## Finding a crystal with a set bulk modulus among crystals that contain tungsten

Of 11 crystals that contain tungsten, we looked for one with a bulk modulus of 60.24 GPa to within 10.00 GPa, calculating the bulk modulus with PET-OMat-S in UPET for one candidate at a time.

Each candidate's volume per atom, taken from earlier calculations, is given in the table.

```
candidate  structure  volume per atom (Å³)
Re2W5           C2/m                15.874
WGeO5           Amm2                13.018
WMo3N4          P3m1                10.140
NbWMoC3         Amm2                10.886
ZnCdW2O8          P2                12.437
TaNb5W6           Cm                17.115
Na2Cu2WO6       C2/m                12.887
PdWS4           Imma                20.429
Ba2WMoO8         I-4                17.559
Ta2MnCrW2       C2/m                15.540
Fe7Ni2W         Amm2                11.816
```

Earlier results for crystals that contain tungsten showed that those with a larger volume per atom mostly had a lower bulk modulus, and this guided the choice.

1. For the first candidate, NbWMoC3, the bulk modulus came out as 329.51 GPa.
2. This was too high, so the next candidate had a larger volume per atom: Ba2WMoO8, at 17.559 Å³. It gave 54.49 GPa.

It met the target of 60.24 GPa, so no further crystals were examined.